Screening crystals of space group Cm that contain nitrogen by their mean nearest-neighbour distance

Out of 14 crystals of space group Cm that contain nitrogen, we look for a crystal whose mean nearest-neighbour distance comes to 2.198 Å, allowing 0.010 Å. Its mean nearest-neighbour distance is computed candidate by candidate with WC in SIESTA 5.4.2.

We already have the mean atomic mass for all candidates, and it is listed below.

```json
[
  {"candidate": "AlGa2N3", "mean atomic mass (u)": 34.7},
  {"candidate": "Al4In2As3N3", "mean atomic mass (u)": 50.4},
  {"candidate": "Al2Ga3InAs2N4", "mean atomic mass (u)": 48.7},
  {"candidate": "ScAlIn2N4", "mean atomic mass (u)": 44.7},
  {"candidate": "Al2Ga3InAs4N2", "mean atomic mass (u)": 58.8},
  {"candidate": "KNO2", "mean atomic mass (u)": 21.3},
  {"candidate": "Sc4AlGaIn2N8", "mean atomic mass (u)": 38.6},
  {"candidate": "Al5InN6", "mean atomic mass (u)": 27.8},
  {"candidate": "Al2Ga3Sb3N2", "mean atomic mass (u)": 65.6},
  {"candidate": "Sc4AlIn3N8", "mean atomic mass (u)": 41.5},
  {"candidate": "TaWCN", "mean atomic mass (u)": 97.7},
  {"candidate": "AlGa7As5N3", "mean atomic mass (u)": 58.2},
  {"candidate": "HfNb5C3N3", "mean atomic mass (u)": 60.1},
  {"candidate": "ZrHfTi4N6", "mean atomic mass (u)": 45.4}
]
```

In earlier results for crystals of space group Cm that contain nitrogen, a higher mean atomic mass has mostly been accompanied by a larger mean nearest-neighbour distance. We use this trend to decide which of the candidates to examine.

The first candidate is AlGa7As5N3, and its mean nearest-neighbour distance comes out as 2.144 Å.

Being below the target, the result points toward a higher mean atomic mass, so we calculate Al2Ga3Sb3N2 (65.6 u) and find 2.181 Å.

The result falls short of the target. We therefore choose TaWCN, with its higher mean atomic mass of 97.7 u, and the calculation gives 2.192 Å.

Because this result meets the target of 2.198 Å within the tolerance, this crystal is the one the search was after.